Using PBEsol in VASP, I calculated the effective electron mass for one candidate at a time, to find which of 12 crystals that contain carbon reaches 0.288 mₑ within 0.010 mₑ.

The table below lists the minimum direct gap of each candidate, as known from earlier calculations.

<table>
<tr><th>candidate</th><th>minimum direct gap (eV)</th></tr>
<tr><td>Si5SnC6 (Cm)</td><td>1.158</td></tr>
<tr><td>Si5CN8 (I-4)</td><td>2.458</td></tr>
<tr><td>Si3CO8 (P3m1)</td><td>5.085</td></tr>
<tr><td>SiGeSnCO8 (Imm2)</td><td>2.028</td></tr>
<tr><td>CdSiCS (P3m1)</td><td>0.756</td></tr>
<tr><td>CaMgC4 (Cmmm)</td><td>2.473</td></tr>
<tr><td>CsSeCN (Pnma)</td><td>3.742</td></tr>
<tr><td>Pt2GeCO2 (Pc)</td><td>0.666</td></tr>
<tr><td>Si3SnC4 (Amm2)</td><td>1.257</td></tr>
<tr><td>MgBeC4 (Cmmm)</td><td>2.381</td></tr>
<tr><td>TiSnC2 (P-4m2)</td><td>1.440</td></tr>
<tr><td>Si5GeC6 (Cm)</td><td>1.506</td></tr>
</table>

To choose the next candidate, I relied on earlier results for crystals that contain carbon: those with a larger minimum direct gap mostly show a larger effective electron mass.

For MgBeC4, the first candidate, the result was 0.390 mₑ.

That is too high, so I took a crystal with a smaller minimum direct gap next: Si5GeC6, with a minimum direct gap of 1.506 eV. It gave 0.294 mₑ.

The search can stop here, as this crystal matches the target value, 0.288 mₑ.